### Tuning the band gap of TiO2 (I4_1/amd) by thickness of a film with (001) faces

Using CP2K with PBEsol, I determine at which thickness of a film with (001) faces the band gap of TiO2 (I4_1/amd) is 1.339 eV, to within 0.005 eV. The set of settings I can compute is fixed to 4.8, 9.6, 14.3 and 19.1 Å, and no other setting can be checked.

I begin with a run at 4.8 Å and obtain 1.754 eV. 9.6 Å is my second choice: the first run sat at one end of the available settings and returned a value that was too high, so the remaining options all lie on one side. The run with 9.6 Å gives 1.391 eV. The last change was correct in direction but insufficient. The run at 14.3 Å gives 1.349 eV. The direction was right, but the step too short. At 19.1 Å, further on, the result is 1.337 eV. With this the target is met, and I close the search after four runs.